Data for crystals of space group I4mm: locating a given maximum zone-centre phonon frequency without LO shift

Among 12 crystals of space group I4mm, one with a maximum zone-centre phonon frequency without LO shift of 499.0 cm⁻¹ is wanted, to within 10.0 cm⁻¹. The maximum zone-centre phonon frequency without LO shift is obtained for each candidate in turn with MACE-MPA-0+D3(BJ), using MACE 0.3.16.

The following table lists the bulk modulus of the candidates, drawn from calculations carried out earlier.

| candidate | bulk modulus (GPa) |
|---|---|
| MgSnS2 | 59.44 |
| ZnSn7O8 | 55.94 |
| Sr3HfSnO7 | 137.54 |
| Na2InAgO2 | 41.30 |
| BaLaGaO4 | 131.84 |
| Sr3HfGeO7 | 140.65 |
| ScBiSeO2 | 73.12 |
| Y2Sc2InN5 | 179.87 |
| ScBiTeO2 | 92.08 |
| Y2Sc4InN7 | 184.38 |
| Sc3AlGaN5 | 211.48 |
| Ba2Ca2BiAsS | 35.91 |

Earlier results for crystals of space group I4mm show that those with a higher bulk modulus mostly have a higher maximum zone-centre phonon frequency without LO shift. This trend, which holds for crystals of space group I4mm, guides the choice of candidates.

1. For ZnSn7O8, the first candidate, the maximum zone-centre phonon frequency without LO shift comes out at 457.4 cm⁻¹.
2. The result is below the target, which points to a crystal with a higher bulk modulus. ScBiSeO2, whose bulk modulus is 73.12 GPa, gives 499.5 cm⁻¹.

This is the crystal sought, as its value is close enough to 499.0 cm⁻¹.